### Target change in volume per atom of HgSe (zinc blende) and the corresponding pressure

For HgSe (zinc blende), the pressure that brings the change in volume per atom to −9.4 % within 0.4 % was sought through calculations with AM05 in Quantum ESPRESSO 7.5. Results can be obtained at 2, 4, 6 and 8 GPa, and at no other settings.

The first run, at 4 GPa, gave −6.7 %. As the value was too high and the direction of change was not yet known, a second run was made at 8 GPa. It gave −11.4 %.

By a linear estimate, the target is reached at about 6.3 GPa. The run at the nearest setting, 6 GPa, yielded −9.2 %. As this falls within the tolerance, no further settings were examined.